### Finding the biaxial strain in the (001) plane that gives TaRuWMo (F-43m) the wanted mean nearest-neighbour distance

Goal: the biaxial strain in the (001) plane that brings the mean nearest-neighbour distance of TaRuWMo (F-43m) to 2.7385 Å, within 0.0020 Å. Each run is a calculation with PBEsol in VASP. For reference, the settings that can be run are 0, +1, +2 and +3 %. Values in between cannot be computed directly.

First run: at +1 %, the value is 2.7280 Å. So far the result is too low. It is known that stretching a crystal usually moves its atoms apart. That points to +3 % as the next setting, and it gives 2.7513 Å. Linearly, the last two runs point to about +1.9 %. The run at +2 %, as close as the settings allow, gives 2.7394 Å. With this result inside the tolerance, the search is complete after three runs.